Goal: find one of 13 crystals of four elements with a maximum zone-centre phonon frequency without LO shift of 370 cm⁻¹, within 20 cm⁻¹. Candidates are calculated one by one with SevenNet-l3i5 in SevenNet.

Each candidate's mean atomic mass is already known. It is listed below.

```
candidate    structure  mean atomic mass (u)
LaScNb2O8           C2                  41.5
ZrHfSn2O8           Pm                  52.9
Zr2Hf2Si3Ge         Pm                  87.0
KNaCo4Se4         C2/m                  61.4
InCu7Ag2Sn2       P3m1                  84.4
Zr3HfNbN5         Imm2                  61.5
Zr2HfAl3Ni3       Amm2                  68.7
PdPt3Si3Ge          Pm                 106.1
Pt4PbBi2Sb        Pmm2                 190.9
HfTi2NbSi8        Amm2                  49.3
Al4CdCuO8        F-43m                  29.4
Ca3Al2GaSb        Imm2                  52.2
KLaTa2O6        P4/mmm                  63.6
```

For crystals of four elements, earlier results link the two properties. Those with a higher mean atomic mass mostly have a lower maximum zone-centre phonon frequency without LO shift. The next candidate is chosen on this basis.

1. We start with Pt4PbBi2Sb. It gives 163 cm⁻¹.
2. The result is below the target. Next is PdPt3Si3Ge, whose mean atomic mass is lower, at 106.1 u. It gives 362 cm⁻¹.

This crystal meets the target of 370 cm⁻¹. The search ends here.